The aim is the strain along [001] under uniaxial stress that brings the volume per atom of MgMnGe (P4/nmm) to 16.164 Å³ within 0.010 Å³. The calculations use PBE in VASP 6.6.1. Calculations are available only at -2.25, -1.5, -0.75 and 0 %.

At −1.5 %, the first calculation yields 16.231 Å³.

The value so far is too high. Since stretching a crystal usually gives it more volume, the next run used −2.25 %, which gave 16.168 Å³. The result meets the target of 16.164 Å³ within the tolerance, ending the search after two runs.